Which of 11 crystals that contain tantalum has a mean nearest-neighbour distance of 1.937 Å, within 0.030 Å? We calculate the mean nearest-neighbour distance for one candidate at a time with r2SCAN+D3(BJ) in the unnamed code. For all candidates, the mean atomic mass is known in advance:

```
candidate      structure  mean atomic mass (u)
TaWAs2Cl2          P-6m2                 97.59
TaNb3B4            Pm-3m                 62.86
TaNbW2S8              Cm                 74.83
KNaTa2S6          P4/mmm                 61.63
ScTaO4              C2/c                 48.32
Li4TaNb2BiO12         R3                 39.77
Sr2ScTaO6           C2/c                 49.71
Hf3TaSe6S2          P2/m                104.53
Ta2O5               C2/c                 63.13
Ca2ScTaO6         P4/mmm                 40.21
ZrTaSn2Se8          P2/m                 95.11
```

Among crystals that contain tantalum, a higher mean atomic mass mostly goes with a larger mean nearest-neighbour distance. Earlier results show this, and the search uses it.

Candidate 1 is TaNb3B4, with a result of 2.292 Å. Too high. We pick a candidate with a lower mean atomic mass, Li4TaNb2BiO12 (39.77 u). The result is 1.941 Å. This crystal is the match. The search took two runs.